At which biaxial strain in the (11-20) plane does the volume per atom of B2PN (P3m1) reach 9.273 Å³, within 0.020 Å³? Calculations with GFN1-xTB in tblite 0.8.0 answer this. The available runs use -1, 0, +1 and +2 %, and nothing lies in between.

A first run at 0 % returns 8.969 Å³.

So far the value is too low. We know that stretching a crystal usually gives it more volume. This points to +1 % as the next setting, and it yields 9.116 Å³.

A linear estimate from the last two runs puts the target near +2.1 %. We run the nearest available setting, +2 %, and obtain 9.267 Å³.

This lies within the tolerance, so the search stops after three runs.